Finding the share of N replaced by C that gives ZrHf5N6 (C2/m) the wanted density

I am searching for the share of N replaced by C that brings the density of ZrHf5N6 (C2/m) to 11.71 g/cm³, within 0.05 g/cm³. Each run is a PET-MAD-S 1.6 calculation in UPET. I can only run the calculations at 0, 33.3, 50, 83.3 and 100 %.

At 0 % the result is 12.61 g/cm³. My starting point was already at the end of the range, and the result there was too high. That leaves only one direction to go, so the next run was 50 %, which gave 12.08 g/cm³. By a straight line through the last two results, the target lies at about 85 %. I ran the nearest setting, 83.3 %, and got 11.74 g/cm³. Good enough: the result is within tolerance, and I made three runs in total.